We are looking among 13 crystals of space group P-1 for one with a density of 5.5 g/cm³, to within 0.2 g/cm³. Each candidate is calculated separately with MACE-MPA-0+D3(BJ) in MACE 0.3.16. Each candidate's mean atomic mass is known in advance and given below.

```
candidate      mean atomic mass (u)
HgSbS3                        83.71
Ba2LaRuO6                     61.06
Sc8Al2GaInN12                 31.93
RbBH8O7                       12.73
H5SeC9ClO                     14.33
Re3S4Cl                       90.29
NaBH8O7                        9.05
Cd3Br4Cl2                     80.86
CuPbF6                        48.09
LiBH8O7                        8.11
KBH8O7                        10.00
NaLiY2S4                      42.00
MnReS4                        61.56
```

A useful guide for crystals of space group P-1: in earlier results, a higher mean atomic mass mostly came with a higher density. We choose candidates with this in mind.

For MnReS4, the first candidate, the density is 5.8 g/cm³. Too high. The next candidate is Ba2LaRuO6, with a lower mean atomic mass of 61.06 u, and it gives 6.4 g/cm³. The value for Ba2LaRuO6 moved the wrong way, which shows that the mean atomic mass is not the whole story. We keep going. To bring the value down we choose a lower mean atomic mass: CuPbF6 has 48.09 u and gives 5.6 g/cm³. That is close enough to 5.5 g/cm³, and this crystal is the one we were after.